# Thickness of a film with (110) faces as a means of setting the work function of LaIrP (I4_1md)

The aim here is to find the thickness of a film with (110) faces for which LaIrP (I4_1md) has a work function of 3.128 eV, within 0.030 eV, using r2SCAN+D3(BJ)-ATM calculations in the unnamed code. The calculations start from structures that had been relaxed with r2SCAN. Runs are limited to 4.4, 5.8, 7.3 and 8.7 Å, and no intermediate settings are available.

The initial calculation at 8.7 Å yields 3.382 eV.

A value that is too high at the outermost setting leaves only one direction for the search. The next run therefore used 7.3 Å, and the value obtained was 3.339 eV.

The change was in the right direction but too small, so we move further to 5.8 Å and obtain 3.129 eV.

This agrees with the target of 3.128 eV within the tolerance, and the search ends after three runs.